### The electron affinity of films that contain potassium: locating a match

Among 12 films that contain potassium, which one has an electron affinity of 1.515 eV (within 0.060 eV)? We compute candidates singly with PBEsol in VASP. The table below lists the band gap for each candidate, taken from earlier calculations.

| candidate | crystal structure | film | band gap (eV) |
|---|---|---|---|
| KHgSe(001) | C2/m | 21.7 Å | 0.757 |
| KMgAs(11-20) | P6_3mc | 8.9 Å | 0.646 |
| K5Br2Cl3(11-20) | R-3m | 9.0 Å | 4.146 |
| KMgNiIO6(11-20) | P312 | 10.4 Å | 0.450 |
| K3Ca3C3S2O7F3(11-20) | – | 8 Å, S at the surface | 3.454 |
| KAgTe(100) | P4/nmm | 14.2 Å | 0.844 |
| K2HfSb2S6(10-10) | P-3 | 17.6 Å | 1.567 |
| KLaHf2O6(100) | I-42m | 11.4 Å | 3.792 |
| KBiS2(11-20) | – | 10 Å, K at the surface | 1.192 |
| KLaTiO4(100) | P4/nmm | 5.7 Å | 2.351 |
| K2PtH4(100) | I4/mmm | 5.7 Å | 3.028 |
| KTiSe2(11-20) | R3m | 3.7 Å | 0.259 |

Among films that contain potassium, a larger band gap mostly goes with a smaller electron affinity, according to earlier results. This guides our choice of candidates.

First we compute KMgAs(11-20) and find an electron affinity of 2.047 eV.

The value lies above the target, so the next candidate has a larger band gap: K2HfSb2S6(10-10) at 1.567 eV, giving 2.631 eV.

Contrary to the rule, K2HfSb2S6(10-10) lands further from the target, so other factors besides the band gap matter. We continue. Since the value is too high, we choose K2PtH4(100), with a larger band gap of 3.028 eV, and obtain 1.793 eV.

A linear estimate from the last two results suggests a band gap of roughly 3.513 eV. The closest remaining candidate is K3Ca3C3S2O7F3(11-20) (3.454 eV), which yields 2.087 eV.

This result for K3Ca3C3S2O7F3(11-20) departs from the target despite its band gap, so the rule of thumb has limits. The search goes on. Since the value is too high, we choose K5Br2Cl3(11-20), with a larger band gap of 4.146 eV, and obtain 1.540 eV.

This meets the target 1.515 eV, so this crystal is the one we look for. The search ends after five runs.